Finding the thickness of a film with (111) faces that gives Pt (fcc) a chosen work function

The task: find the thickness of a film with (111) faces at which Pt (fcc) has a work function of 5.650 eV, within 0.001 eV. We calculate with PBE in GPAW. Runs are available at 6.9, 11.5, 16 and 20.6 Å and at no other setting, so the answer must be one of these.

A first calculation at 20.6 Å gives 5.648 eV. Our first choice is the setting at one end of the range, and the result is too low. Only one side is left to search. We continue with 11.5 Å, which gives 5.669 eV. We now know the target falls between 11.5 Å and 20.6 Å. At 16 Å we obtain 5.650 eV. With this value inside the tolerance, the search is complete after three runs.